**Searching among point defects in crystals that contain indium for a given maximum gap near the Fermi level**

The task is to find, among 10 point defects in crystals that contain indium, a crystal with a maximum gap near the Fermi level of 0.269 eV, to within 0.030 eV. Each candidate is calculated separately with PBE in the unnamed code.

For every candidate, the distance to the site's neighbours is already known from earlier calculations. Here they are.

```
candidate   crystal structure                      defect  mean distance to neighbours (Å)
GaInAsP            I2_12_12_1                    12.5% Cd                             2.61
AlInO3                    R3c  Si-doped, cell of 40 atoms                             1.85
Zn2Al3InO8                 Cm  Cu-doped, cell of 28 atoms                             1.98
In6AsP5                  C222  Mg-doped, cell of 24 atoms                             2.56
AlGa2In2P5              I-4m2  Ge-doped, cell of 50 atoms                             2.58
GaInP2                    R3m  Zn-doped, cell of 28 atoms                             2.37
InGaZnO4                  R3m  Mg-doped, cell of 49 atoms                             2.02
YSc4InN6                   C2   O-doped, cell of 36 atoms                             2.36
ZnAlInSe4                 I-4  As-doped, cell of 35 atoms                             2.52
GaIn2P3                  Imm2  Mg-doped, cell of 30 atoms                             2.53
```

For point defects in crystals that contain indium, earlier results suggest a pattern. Where the distance to the site's neighbours is larger, the maximum gap near the Fermi level is mostly smaller. We let this guide the search. We start the search with As-doped ZnAlInSe4 and obtain 1.045 eV. The value is above the target. We therefore choose GaInAsP with 12.5% Cd, which has a larger distance to the site's neighbours of 2.61 Å, and obtain 0.270 eV. That value is near enough to the target, and we stop here with this crystal.